At which biaxial strain in the (0001) plane does the volume per atom of Ca2BrN (R-3m) reach 20.231 Å³, within 0.030 Å³? Calculations with PBEsol in Quantum ESPRESSO 7.5 are used to answer this question. Within this study, a crystal can be computed at 0, +0.75, +1.5 and +2.25 % only.

At 0 %, the starting point, the calculation returns 19.796 Å³. It is well established that stretching a crystal usually gives it more volume. As the current result was too low, the setting +0.75 % was the sensible next choice, and it returned 20.013 Å³. On a linear estimate from the last two runs, the target lies near +1.50 %. The nearest setting on offer is +1.5 %, with a result of 20.232 Å³. That is close enough to the target of 20.231 Å³, so the search stops after three runs.